### Matching a required shear modulus within crystals of space group P3m1 that contain nitrogen

The shear modulus is to be calculated, candidate by candidate, for 11 crystals of space group P3m1 that contain nitrogen until one matches 98.1 GPa within 4.0 GPa. All runs use PET-OMat-S+D3(BJ) in UPET. For each candidate, the formation energy is known from earlier calculations and is listed below.

| candidate | formation energy (eV/atom) |
|---|---|
| MgSnN2 | -0.411 |
| ZnCdNCl | -0.195 |
| AlGaPN | -0.439 |
| ScAlGaN3 | -1.188 |
| YScGaN3 | -1.341 |
| YScInN3 | -1.285 |
| GaInN2 | -0.259 |
| Al2GaP2N | -0.484 |
| LuCuIN | -0.944 |
| AlBN2 | -1.089 |
| ScGaInN3 | -0.686 |

Earlier results for crystals of space group P3m1 that contain nitrogen show that a higher formation energy mostly goes with a lower shear modulus, which guides the choice of candidates.

Starting with GaInN2, we obtain a shear modulus of 76.6 GPa. The value is too low. Next comes Al2GaP2N, with a lower formation energy of -0.484 eV/atom, giving 51.2 GPa. Against expectation, the value for Al2GaP2N moved away from the target, showing that formation energy is not all that counts. Since the value lies below the target, we choose LuCuIN, a crystal with a lower formation energy (-0.944 eV/atom). It returns 36.2 GPa. Contrary to the expected trend, LuCuIN moves the result away from the target. The formation energy is clearly not the whole story. To raise the result, the search moves to a lower formation energy with YScInN3 (-1.285 eV/atom), which gives 101.5 GPa. After four runs, this crystal is identified as the one sought.